The share of K replaced by Na at which KH (rock salt) reaches a given shear modulus

Task: find the share of K replaced by Na at which KH (rock salt) has a shear modulus of 11.46 GPa, within 0.40 GPa. The runs use PBEsol in Quantum ESPRESSO. The choice of setting is limited to 0, 25, 50, 75 and 100 %.

First run: 100 %. Result: 20.40 GPa. The first value was too high, and it came from an end setting. Only one direction is open. The next run uses 75 % and gives 16.34 GPa. From the last two runs, a straight line puts the target at about 45 %. The nearest setting is 50 %. There we get 14.06 GPa.

Draw a straight line through the last two results. It meets the target near 21 %. So the next run is at 25 %, which gives 12.54 GPa. A straight line through the last two runs reaches the target at about 7 %. The nearest available setting is 0 %. It gives 11.41 GPa. This is within the tolerance. The search ends.